A target band gap among crystals that contain gallium

The aim is to find, among 13 crystals that contain gallium, one with a band gap of 0.45 eV, within 0.06 eV. Candidates are calculated one by one with PBEsol in ABINIT. The structures used here are PBE relaxations. Candidates with their known mean atomic mass:

| candidate | structure | mean atomic mass (u) |
|---|---|---|
| GaP | zinc blende | 50.3 |
| GaInP2 | R3m | 61.6 |
| AlGa2As3 | P3m1 | 65.2 |
| AlGaSbAs | R3m | 73.3 |
| GaInAs2 | P3m1 | 83.6 |
| GaInSb2 | P3m1 | 107.0 |
| Al2GaInO6 | R3 | 33.5 |
| GaInCu2O4 | P-3m1 | 47.0 |
| AlGaIn2N4 | Cm | 47.8 |
| Ga8AsP7 | F-43m | 53.1 |
| GaAlAs2 | R3m | 61.6 |
| GaInP2 | P3m1 | 61.6 |
| GaInO3 | R3c | 46.5 |

The choice is guided by earlier results for crystals that contain gallium: where the mean atomic mass is higher, the band gap is mostly smaller. The first candidate is GaP, with a band gap of 1.49 eV. Since the value is too high, AlGaSbAs is tried next for its higher mean atomic mass of 73.3 u. It gives 0.19 eV. By a straight line through the two latest results, the target lies near a mean atomic mass of 68.7 u. AlGa2As3, at 65.2 u, is nearest and gives 0.44 eV. This is the crystal that was looked for, so the search ends.